### Finding the biaxial strain in the (110) plane that sets the density of Tl2Te5 (I4/m)

Here the biaxial strain in the (110) plane is varied until the density of Tl2Te5 (I4/m) lies within 0.02 g/cm³ of 7.31 g/cm³. Every run uses PBEsol and the program VASP 6.6.1. The settings at which a run can be made are -1.6, -0.8, 0, +0.8 and +1.6 %, and none besides.

A first calculation at 0 % yields 7.40 g/cm³.
It is known that stretching a crystal usually lowers its density. With the present result too high, that points us towards +0.8 %, and the calculation there gives 7.30 g/cm³.
This meets the target of 7.31 g/cm³ within the tolerance, and the search ends after two runs.